Using G0W0@PBEsol in VASP 6.6.1, we look for the strain along [001] under uniaxial stress that brings the band gap of AlGa2Ag3O6 (C2/m) to 2.14 eV, within 0.01 eV. The geometries used here come from an earlier relaxation with r2SCAN. Keep in mind, though, that runs are possible at -1, 0, +1 and +2 % and nowhere in between.

First we try 0 %. That gives 2.11 eV.

We're too low, and we need a second point to see the trend, so we run at −1 %. The result is 2.14 eV.

That is close enough, and with two runs made the search is finished.